### Films with (100) faces that contain sulfur screened by surface energy

Aim: to find which of 11 films with (100) faces that contain sulfur has a surface energy of 0.17 J/m², within 0.02 J/m². The surface energy is calculated with SevenNet-l3i5 in SevenNet 0.13.0, one candidate at a time.

For each candidate, the mean nearest-neighbour distance is already available from previous calculations, as follows.

```
candidate       crystal structure    film  mean nearest-neighbour distance (Å)
Zn3Te2S(100)                I-4m2   4.2 Å                                 2.44
CdSO4(100)                 Pmn2_1   6.6 Å                                 1.61
Pb5Se4S(100)                 Immm   8.7 Å                                 2.84
BaZnSO(100)                  Cmcm   9.8 Å                                 2.25
FeTeS(100)                 Pmn2_1   7.2 Å                                 2.27
Pb2SeS(100)                P4/nmm   4.3 Å                                 2.79
CaSO4(100)                   Cmcm  10.5 Å                                 1.64
CuAgAs2S2(100)             Pmn2_1   7.8 Å                                 2.30
LaCuSO(100)                P4/nmm   5.9 Å                                 2.27
Cd3TeSeS(100)                Imm2   6.6 Å                                 2.62
CaMn5S6(100)                 C2/m  16.6 Å                                 2.50
```

Earlier work on films with (100) faces that contain sulfur shows that a larger mean nearest-neighbour distance is mostly found together with a lower surface energy, and this is used to direct the search. The calculation of CuAgAs2S2(100), as first candidate, yields 0.23 J/m². This is too high, so a crystal with a larger mean nearest-neighbour distance is taken next: Zn3Te2S(100), with 2.44 Å. It gives 0.18 J/m². The result matches the target of 0.17 J/m², so this crystal is the one looked for, found after two runs.